We are looking among 9 crystals that contain tin for one with an elastic constant C12 of 12.8 GPa, to within 2.0 GPa. Each candidate is calculated separately with PBE+D3 in CP2K.

For each candidate, the formation energy is known from earlier calculations and is given in the following table.

| candidate | structure | formation energy (eV/atom) |
|---|---|---|
| Sn4SeS7 | P3m1 | -0.421 |
| Sn2TeSeS2 | P3m1 | -0.276 |
| SnPbCl6 | R3 | -1.104 |
| ZnSnBr6 | R3 | -0.926 |
| SiSnC2 | P6_3mc | 0.466 |
| SiSnC2 | R3m | 0.683 |
| ZnSnN2 | P-4m2 | 0.007 |
| SnS2 | Fd-3m | -0.420 |
| SnPbBr6 | R3 | -0.958 |

Among crystals that contain tin, a higher formation energy mostly goes with a higher elastic constant C12, according to earlier results. This tells us where to look first.

For SiSnC2 (R3m), the first candidate, the elastic constant C12 is 55.9 GPa. Too high. The next candidate is Sn4SeS7, with a lower formation energy of -0.421 eV/atom, and it gives 30.0 GPa. The result is above the target. We move to a lower formation energy and pick ZnSnBr6 (-0.926 eV/atom), which gives 17.9 GPa. That is too high, so next we take a crystal with a lower formation energy: SnPbCl6, whose formation energy is -1.104 eV/atom. It gives 13.6 GPa. This is close enough to the target of 12.8 GPa, and the search ends with this crystal after four runs.